Which biaxial strain in the (001) plane gives Ga2CuAgSe4 (I-4) the wanted band gap

The target is a band gap of 0.283 eV for Ga2CuAgSe4 (I-4), within 0.006 eV, and the setting to find is the biaxial strain in the (001) plane. The runs used RPBE+D3 in VASP. The crystal structures had been relaxed with PBEsol before these calculations. Runs are possible only at -2, -1, 0, +1 and +2 %.

Run one, at 0 %: 0.252 eV. Too low. One point does not tell which way to move, so the next run is at +1 % and gives 0.225 eV. The last two runs give a linear estimate of about -1.1 %. The next run is at -1 %, the nearest setting, and gives 0.281 eV. That is close enough to 0.283 eV, so no further runs are needed.